Mean nearest-neighbour distance of Sr2CdPt2 (Immm) as a function of shear strain between [100] and [010]

For Sr2CdPt2 (Immm), the shear strain between [100] and [010] that gives a mean nearest-neighbour distance of 2.892 Å within 0.001 Å is determined with PBEsol, using VASP 6.6.1. Only the settings 0, +2.25, +4.5 and +6.75 % are available for runs.

The first run, at +6.75 %, gives 2.863 Å. The first run was made at one end of the available settings, and its value was too low. Only settings on one side remain, so +2.25 % was run next. It gave 2.889 Å. The direction of the last step was correct, though not sufficient. At 0 %, further along, 2.892 Å is obtained. This lies within the tolerance of the target, and the search is stopped here.